Which of 11 crystals that contain rhodium has an entropy at 298 K of 17.9 J/(K·mol of atoms), within 0.8 J/(K·mol of atoms)? The entropy at 298 K is calculated for one candidate at a time with PBEsol in VASP.

Values of the volume per atom from earlier calculations are given for each candidate in the table below.

```
candidate	structure	volume per atom (Å³)
SrRh2	cubic Laves	18.5
Al3Rh	P-6m2	15.1
VRh3	Cu3Au type	13.2
TaRh3	Cu3Au type	14.2
RhO2	rutile	10.2
RhTe2	Pa-3	22.1
PdRh3	Cu3Au type	13.8
NaLi2Rh3O6	C2/m	9.8
NbRh3	Cu3Au type	14.2
Na2LiRh3O6	C2/m	10.3
PtRh	P4/mmm	14.2
```

Earlier results for crystals that contain rhodium show that those with a larger volume per atom mostly have a higher entropy at 298 K. This guides the choice of candidate.

The first candidate is PdRh3, with an entropy at 298 K of 32.7 J/(K·mol of atoms).

The result exceeds the target. The next candidate is therefore NaLi2Rh3O6, whose volume per atom is smaller at 9.8 Å³, and it yields 17.8 J/(K·mol of atoms).

This crystal meets the target within the tolerance and is the one sought, found after two runs.